### Matching a wanted minimum direct gap within films with (100) faces that contain oxygen

The aim here is to find, among 11 films with (100) faces that contain oxygen, one with a minimum direct gap of 3.4 eV to within 0.1 eV. Each candidate gets its own r2SCAN calculation in the unnamed plane-wave code, one after the other.

We already have the mean nearest-neighbour distance for all candidates from earlier work, as follows.

| candidate | crystal structure | film | mean nearest-neighbour distance (Å) |
|---|---|---|---|
| CaLi2SiO4(100) | I-42m | 7.5 Å | 1.78 |
| SiGeO4(100) | Cmmm | 9.2 Å | 1.76 |
| Ga2O3(100) | Pbcn | 14.7 Å | 1.91 |
| HfO2(100) | P2_1/c | 5.0 Å | 1.99 |
| GaInO3(100) | C2/m | 19.1 Å | 1.90 |
| SrTiO3(100) | I4/mcm | 8.3 Å | 2.00 |
| Al2O3(100) | C2/m | 11.6 Å | 1.78 |
| CdSO4(100) | Pmn2_1 | 6.5 Å | 1.60 |
| PbO2(100) | Pbcn | 5.1 Å | 2.04 |
| Na3VO4(100) | I-42m | 5.0 Å | 1.88 |
| GeO2(100) | rutile | 11.1 Å | 1.85 |

We lean on earlier results for films with (100) faces that contain oxygen, in which a larger mean nearest-neighbour distance mostly goes together with a smaller minimum direct gap.

We began with CdSO4(100), whose minimum direct gap comes out at 4.0 eV.

The result is above the target, so the next pick has a larger mean nearest-neighbour distance. That is SiGeO4(100), with 1.76 Å, and it gives 3.4 eV.

That matches the target of 3.4 eV, so this crystal is our answer and the search is done.